Search over 10 crystals of space group P3m1 for an effective hole mass of 0.25 mₑ, to within 0.01 mₑ. Calculations: PBE+D3 in VASP, one crystal at a time.

Previously calculated minimum direct gap per candidate:

| candidate | minimum direct gap (eV) |
|---|---|
| Al4Te2SeS | 1.155 |
| Ga3InSe4 | 0.518 |
| Al4TeSeS2 | 1.220 |
| Ga4TeSeS2 | 0.382 |
| MgZnTe2 | 1.439 |
| In4Se3S | 0.378 |
| Ga3InS4 | 1.218 |
| Cd3Sn3Se5S | 1.008 |
| Al3SbAsP | 0.609 |
| Al4TeSe2S | 1.350 |

In earlier results for crystals of space group P3m1, a larger effective hole mass was mostly found together with a larger minimum direct gap. This steers the choice.

Run 1: Al4Te2SeS, with an effective hole mass of 0.42 mₑ.

Too high, so next a crystal with a smaller minimum direct gap: Al3SbAsP (minimum direct gap 0.609 eV), which gives 0.25 mₑ.

Match found: this is the crystal that was looked for. Search closed.